# Strain along [11-20] under uniaxial stress needed to reach a target volume per atom in GaInSeS (R3m)

Using r2SCAN+D3(BJ) in GPAW, we determine at which strain along [11-20] under uniaxial stress the volume per atom of GaInSeS (R3m) comes to 25.668 Å³, within 0.040 Å³. For this question, results exist at -3, -1.5, 0, +1.5 and +3 % only.

Run one is made at −3 %. It gives 24.915 Å³. The value so far is too low. Since stretching a crystal usually gives it more volume, the next setting to try is −1.5 %, which gives 25.121 Å³. From the last two runs, a linear estimate places the target at roughly +2.5 %. The next run is at +3 %, the closest available setting, and yields 25.650 Å³. This is close enough to 25.668 Å³ to stop, after three runs in total.